Locating the share of Pt replaced by Au at which VPt3 (I4/mmm) reached the desired density of states near the Fermi level

The question was at which share of Pt replaced by Au the density of states near the Fermi level of VPt3 (I4/mmm) would reach 0.877 states/eV per atom, within 0.009 states/eV per atom. Calculations with PBEsol in the unnamed code were used to answer it. No settings other than 0, 3.7, 6.67 and 16.67 % could be used for the runs.

At 6.67 %, the first calculation yielded 0.899 states/eV per atom. As the result lay above the target and the direction was not yet known, a second run was made at 16.67 %. This gave 0.852 states/eV per atom. No setting met the tolerance. The target of 0.877 states/eV per atom fell between the results for the adjacent settings 6.67 % and 16.67 %, of which 6.67 % came closer with 0.899 states/eV per atom. Linear interpolation placed the target at about 11.4 %.